## Screening crystals of space group R-3 for a target band gap

The task was to identify which of 14 crystals of space group R-3 has a band gap of 6.8 eV within 0.2 eV. The band gap was computed successively for individual candidates with LAK in VASP 6.6.1. All structures used here were relaxed beforehand with PBE.

The candidates and their previously known mean atomic mass are as follows.

| candidate | mean atomic mass (u) |
|---|---|
| AgSbO3 | 55.53 |
| VCrTe3 | 97.15 |
| Li8PbO6 | 23.91 |
| LiFePO4 | 22.54 |
| La2ZnNiSe6 | 87.57 |
| TlSbO3 | 74.83 |
| V2Te3 | 96.94 |
| RbAsF6 | 34.30 |
| Li8HfO6 | 22.00 |
| Si | 28.09 |
| MgSiO3 | 20.08 |
| In2O3 | 55.53 |
| Sr2LaRuO6 | 51.12 |
| LaTaPb2O6 | 83.03 |

Earlier results for crystals of space group R-3 show that those with a higher mean atomic mass mostly have a smaller band gap. This trend was used to guide the choice among the candidates.

The search started with Si, whose band gap comes out as 0.2 eV.

Since the result is too low, MgSiO3, whose mean atomic mass is lower at 20.08 u, was calculated next, giving 6.9 eV.

With the tolerance met, this crystal is identified as the one sought.